## Which crystal fits? A target electron affinity among films that contain aluminium

There are 14 films that contain aluminium to choose from. We look for one with an electron affinity of 3.883 eV, within 0.100 eV. The electron affinity is calculated with r2SCAN in VASP 6.6.1, one candidate at a time. Previous calculations provide the band gap for all candidates. They are listed in the following table.

| candidate | crystal structure | film | band gap (eV) |
|---|---|---|---|
| Al4GeO8(001) | C2/m | 22.7 Å | 2.823 |
| AlGa2As3(010) | Cmc2_1 | 3.5 Å | 2.418 |
| AlGa3InP5(11-20) | R3m | 3.9 Å | 2.274 |
| AlGa2N3(100) | Cmc2_1 | 9.5 Å | 2.657 |
| Al3InN4(010) | Cm | 4.8 Å | 1.473 |
| YAlO3(11-20) | R-3c | 7.9 Å | 4.627 |
| Al2PN(11-20) | R3m | 6.9 Å | 1.806 |
| AlIn2Sb3(11-20) | P3m1 | 6.8 Å | 0.435 |
| Al2B3As5(100) | C2 | 12.4 Å | 1.044 |
| AlGaInN3(100) | P2_1 | 9.8 Å | 1.706 |
| Cs3AlF6(110) | Fm-3m | 6.5 Å | 5.741 |
| Al2GaInSb4(010) | Cm | 6.6 Å | 0.314 |
| Al4AsP3(010) | Cm | 5.9 Å | 0.660 |
| Sc4AlN5(010) | Immm | 6.6 Å | 0.858 |

Earlier data on films that contain aluminium help here. In these, the electron affinity is mostly smaller where the band gap is larger. This tells us which candidate to try.

The first calculation is for Al2GaInSb4(010). It gives 4.671 eV. The last result is too high. We therefore try Al3InN4(010), whose band gap of 1.473 eV is larger. This gives 3.886 eV. The value agrees with 3.883 eV within the tolerance. So this crystal is the one we wanted.